## Biaxial strain in the (0001) plane needed to reach a target density in Al2AsP (P3m1)

For Al2AsP (P3m1), the question is which biaxial strain in the (0001) plane gives a density of 2.858 g/cm³, within 0.007 g/cm³. Calculations with PBE, run in VASP, are used to answer it. For this question, results exist at 0, +1, +2 and +3 % only.

The first run, at +2 %, gives 2.905 g/cm³. Because stretching a crystal usually lowers its density, a result that is too high tells us which side to search on. The next run uses +3 % and gives 2.861 g/cm³. This is within the tolerance, so the search ends here.